Minimum direct gap of Ga2SeS (P-6m2) as a function of strain along [1-100] under uniaxial stress

This section finds, by PBE+D3(BJ) calculations in GPAW, the strain along [1-100] under uniaxial stress at which the minimum direct gap of Ga2SeS (P-6m2) comes within 0.010 eV of 1.194 eV. Calculations are available only at -2.4, -1.6, -0.8 and 0 %.

Starting at 0 %, the value obtained is 0.992 eV.

The value from the first run, taken at the outermost setting, was too low. This left one side of the range open, and -1.6 % was tried next, with the result 1.130 eV.

A straight line through the last two results puts the target near -2.34 %. At -2.4 %, the nearest setting available, the value is 1.192 eV.

The deviation from the target 1.194 eV is within the tolerance, so the search stops here.